At what pressure does the mean nearest-neighbour distance of AlAgO2 (R3m) come to 1.9874 Å, within 0.0008 Å? Calculations with PET-OMat-S in UPET provide the answer. Only a fixed set of settings could be run, namely 0, 1.5, 3 and 4.5 GPa.

A first run at 0 GPa resulted in 1.9928 Å. The last result was too high, and because pressure usually brings the atoms closer together, the following run used 3 GPa. It returned 1.9819 Å.

A linear estimate from the last two results puts the target near 1.5 GPa. I used the closest available setting, 1.5 GPa, which gave 1.9872 Å. Since this value lies within the tolerance, no further runs were needed, and the search took three runs in total.